In this exercise I search 13 bismuth-doped crystals for a maximum gap near the Fermi level of 2.195 eV, within 0.080 eV, calculating one candidate at a time with r2SCAN+rVV10 in the unnamed plane-wave code. Here is the distance to the site's neighbours of each candidate, as known from previous calculations.

```
candidate  crystal structure                      defect  mean distance to neighbours (Å)
GeSb4Te6S              P-3m1  Bi-doped, cell of 36 atoms                           3.1333
GeSe                    Pnma  Bi-doped, cell of 32 atoms                           2.7949
Pb3SeS2               I4/mmm  Bi-doped, cell of 30 atoms                           3.1063
WMoTe4                 P-6m2  Bi-doped, cell of 24 atoms                           2.8613
ZnTe                wurtzite  Bi-doped, cell of 36 atoms                           3.0451
Ge4TeSeS2                 Pm  Bi-doped, cell of 32 atoms                           2.7895
MnAl2O4               spinel  Bi-doped, cell of 56 atoms                           2.1979
Mg2ZnCdO4               Amm2  Bi-doped, cell of 32 atoms                           2.2356
Al2AsP                    Pm  Bi-doped, cell of 48 atoms                           2.6260
GeSb2Te3S                R3m  Bi-doped, cell of 28 atoms                           2.9854
SnPbTe2                 R-3m  Bi-doped, cell of 28 atoms                           3.1623
Sb2Te2Se                R-3m  Bi-doped, cell of 35 atoms                           3.0465
ZnGa2O4               spinel  Bi-doped, cell of 28 atoms                           2.1951
```

I choose the candidates using a trend from earlier results: among bismuth-doped crystals, the maximum gap near the Fermi level is mostly smaller where the distance to the site's neighbours is larger.

I begin the search with Bi-doped Pb3SeS2 and obtain 0.287 eV. Since the value is too low, I move to Bi-doped MnAl2O4, whose distance to the site's neighbours is smaller at 2.1979 Å. The result is 2.903 eV. I need a lower value, so I go to a crystal with a larger distance to the site's neighbours. For Bi-doped Al2AsP, with 2.6260 Å, I get 1.344 eV. The result is below the target. I therefore choose Bi-doped Mg2ZnCdO4, with a smaller distance to the site's neighbours of 2.2356 Å, and get 2.197 eV. That fits 2.195 eV within the tolerance, and the search ends after four runs.